We look for a crystal among 9 crystals of space group P4mm with a Fermi velocity of 2.628 ×10⁵ m/s, to within 0.040 ×10⁵ m/s. Each candidate is calculated separately, using LDA in SIESTA 5.4.2. The relaxation of the structures was carried out with rev-vdW-DF2, before the calculations reported here. The following table gives the known mean atomic mass of each candidate.

| candidate | mean atomic mass (u) |
|---|---|
| AlInPBr | 63.2 |
| Fe2TeSe | 79.6 |
| MnGeO2 | 39.9 |
| Fe2SeS | 55.7 |
| Fe2PBr | 55.6 |
| Mn2TeSe | 79.1 |
| CuSnO2 | 53.6 |
| GaInO2 | 54.1 |
| InFePBr | 70.4 |

The search is guided by a trend seen in earlier results for crystals of space group P4mm. Those with a higher mean atomic mass mostly have a lower Fermi velocity.

1. First up is Fe2PBr, with a result of 2.522 ×10⁵ m/s.
2. The target lies above this result, so the search continues with GaInO2, which has a lower mean atomic mass of 54.1 u. It yields 2.654 ×10⁵ m/s.

That settles it after two runs: this crystal is the one we were looking for.